**Finding the right strain along [100] under uniaxial stress for a target mean nearest-neighbour distance of ZrTi2MoSi4 (Pm)**

For ZrTi2MoSi4 (Pm), which strain along [100] under uniaxial stress brings the mean nearest-neighbour distance to 2.516 Å, give or take 0.001 Å? We find out by running PBE in VASP. Calculations can be done at 0, +1.2, +2.4 and +3.6 % and at no other settings.

At 0 %, the first result is 2.506 Å. The current value is too low. From physics, stretching a crystal usually moves its atoms apart, so the search moves on to +1.2 %. The result is 2.510 Å. That step went the right way but not far enough, so we go further, to +2.4 %. It gives 2.514 Å. Closer, but short of the target, so the next run is at +3.6 %, a bit further. Result: 2.516 Å. That meets the target, so we stop after four runs.